Among 9 crystals that contain gallium, one with an effective hole mass of 0.25 mₑ (tolerance 0.03 mₑ) is sought. Candidates are calculated one after the other with r2SCAN in the unnamed code.

The table below gives the band gap of the candidates, as obtained in earlier calculations.

\begin{tabular}{lrr}
\hline
candidate & structure & band gap (eV) \\
\hline
ScGa2BN4 & P3m1 & 2.485 \\
Sc2AlGa4InO12 & P1 & 3.404 \\
Al2Ga3InP6 & Cm & 0.860 \\
Na2AlGaS4 & I-4 & 3.797 \\
Al2Ga3Sb4As & Imm2 & 0.667 \\
AlGa2N3 & Imm2 & 2.958 \\
Al2Ga2InSb4As & C2 & 0.644 \\
Al4GaInAs2P4 & C2 & 1.763 \\
Ga5AsP4 & Imm2 & 1.707 \\
\hline
\end{tabular}

Among crystals that contain gallium, a larger band gap has mostly gone together with a larger effective hole mass in earlier results. The search uses this as a guide.

1. We start with Al4GaInAs2P4, which gives 0.29 mₑ.
2. Since the value is too high, the next candidate is Ga5AsP4, with a smaller band gap of 1.707 eV. Its result is 0.25 mₑ.

The search is complete after two runs, with this crystal as the result.